At which pressure does the density of states near the Fermi level of Pd (fcc) come to 2.13 states/eV per atom, within 0.01 states/eV per atom? This was determined from PBEsol calculations in VASP. Calculations can be carried out at 0, 2.5, 5 and 7.5 GPa only.

Starting at 5 GPa, the result is 2.07 states/eV per atom.
Because the value lies below the target and the direction is unknown after one run, a run at 7.5 GPa followed. It gives 2.04 states/eV per atom.
The linear estimate based on the last two points is about 0.0 GPa. Since 0 GPa is the nearest setting that can be used, it was run next and yields 2.13 states/eV per atom.
That lies within the tolerance, and no further runs were needed.